**Which pressure gives Mn6NiIrN2 (P4/mmm) the lattice parameter c we want?**

The task is to find the pressure at which Mn6NiIrN2 (P4/mmm) has a lattice parameter c of 7.392 Å, within 0.004 Å, using r2SCAN calculations in the unnamed code. The search is confined to 0, 2.5, 5 and 10 GPa, as these are the only settings at which runs can be made.

To begin with, a calculation at 10 GPa yields 7.317 Å. The result so far is too low, and physics points the way: pressure usually shortens the lattice parameters. Moving accordingly to 5 GPa gives 7.353 Å.

The last two points, joined by a straight line, suggest about -0.4 GPa. Taking the nearest setting, 0 GPa, the result is 7.393 Å. That is within the tolerance, so the search ends after three runs.